## Tuning the mean nearest-neighbour distance of Bi6Te5Se (P3m1) by share of Bi replaced by Sb

At which share of Bi replaced by Sb does the mean nearest-neighbour distance of Bi6Te5Se (P3m1) reach 3.0581 Å, within 0.0040 Å? Calculations with LDA in CP2K 2026.2 answer this. Calculations can be done at 0, 16.7, 66.7, 83.3 and 100 % and at no other setting.

A first calculation at 83.3 % yields 2.9973 Å. Too low as it stands, the result leaves the direction open, so a second run is made at 100 %, giving 2.9870 Å. Moving the other way, since the last step led away from the target, the next run at 66.7 % gives 3.0093 Å. The direction was right, but the step was too short. A run further on, at 16.7 %, gives 3.0446 Å. The last change went the right way without reaching the target. Continuing to 0 % gives 3.0593 Å. The result lies close enough to 3.0581 Å, so the search stops after five runs.